## Screening of crystals that contain lithium by effective hole mass

The question is which of 13 crystals that contain lithium has an effective hole mass of 1.569 mₑ, within 0.100 mₑ. Candidates were calculated one after another with PBE using Quantum ESPRESSO.

The candidates are listed below together with their band gap, as determined in earlier calculations.

\begin{tabular}{lrr}
\hline
candidate & structure & band gap (eV) \\
\hline
LiH & rock salt & 2.98 \\
Li2Cu2SnS4 & I-42m & 0.36 \\
LiHf2BiO6 & C2/m & 3.25 \\
LiAgI2O6 & P3 & 2.12 \\
SrLi2Ta2O7 & I4/mmm & 2.23 \\
LiInO2 & Cmmm & 1.41 \\
Li2ZrWO6 & R3 & 3.18 \\
LiZrTiBiO6 & Cm & 3.06 \\
LiCdPO4 & I-4 & 3.21 \\
Li2TaNbO6 & C2/c & 3.86 \\
Li2Zn2AsP & R3m & 0.92 \\
CaLi3MnN3 & R-3 & 0.94 \\
LiCuCl2 & P4/mmm & 0.46 \\
\hline
\end{tabular}

For crystals that contain lithium, earlier results indicate that the effective hole mass is mostly larger where the band gap is larger. This was taken into account when the candidates were chosen. For LiHf2BiO6, the first candidate, the calculation gave 2.161 mₑ. This result is too high, so a candidate with a smaller band gap was taken next: SrLi2Ta2O7, with a band gap of 2.23 eV. It gave 1.596 mₑ. The search was accordingly concluded, this crystal being the one that was looked for.